A search through crystals of space group Cc for a specific minimum direct gap

To find which of 17 crystals of space group Cc has a minimum direct gap of 1.22 eV within 0.20 eV, I calculated the minimum direct gap for one candidate at a time with HSE06@PBE in GPAW 26.7.0. Before these calculations, the structures had been relaxed with a different method, PBE. The mean atomic mass of each candidate, known in advance, is listed here.

\begin{tabular}{lr}
\hline
candidate & mean atomic mass (u) \\
\hline
AlAgSeS & 61.47 \\
Ga3P2N & 47.52 \\
SiO2 & 20.03 \\
Li2GeS3 & 30.45 \\
Au2SiS3 & 86.37 \\
GeO2 & 34.88 \\
Si5GeN8 & 23.22 \\
NbSbO5 & 42.09 \\
LiPSe2 & 48.96 \\
Al2GaP3 & 36.10 \\
In2S3 & 65.16 \\
Hf2SiN4 & 63.01 \\
SnCO4 & 32.45 \\
SnO2 & 50.24 \\
YInTe3 & 117.31 \\
GaIn2N3 & 56.90 \\
GaIn2P3 & 65.38 \\
\hline
\end{tabular}

A rule of thumb from earlier work on crystals of space group Cc: where the mean atomic mass is higher, the minimum direct gap is mostly smaller. This guides the choice here.

The calculation for GeO2, the first candidate, gives 5.20 eV.

Too high. A higher mean atomic mass should help, so Au2SiS3 is next, with a mean atomic mass of 86.37 u, and it gives 2.21 eV.

The result is above the target, so I moved to a crystal with a higher mean atomic mass, namely YInTe3 (117.31 u). That gives 1.29 eV.

So this crystal is the one, found after three runs.